The target was an energy above the undeformed crystal of 1.5 meV/atom for WSe2 (P6_3/mmc), within 0.1 meV/atom, reached by varying the shear strain ε_xz. The calculations used PBE+D3(BJ) in the unnamed plane-wave code. Runs were possible only at +0.33, +0.67, +1, +1.33, +1.67 and +2 %.

Run 1 was made at +1.33 % and gave 1.0 meV/atom. It is known that the energy rises as the crystal is deformed further. Because the current value was too low, +2 % was chosen next. It gave 2.2 meV/atom. Results at +1.33 % and +2 % lay above and below the target, so +1.67 % was chosen next, giving 1.6 meV/atom. This was close enough to 1.5 meV/atom to end the search. In total it took three runs.

For reference, each run is listed below in order of execution.

```
strain (%)  energy above the undeformed crystal (meV/atom)
1.33                                                   1.0
2                                                      2.2
1.67                                                   1.6
```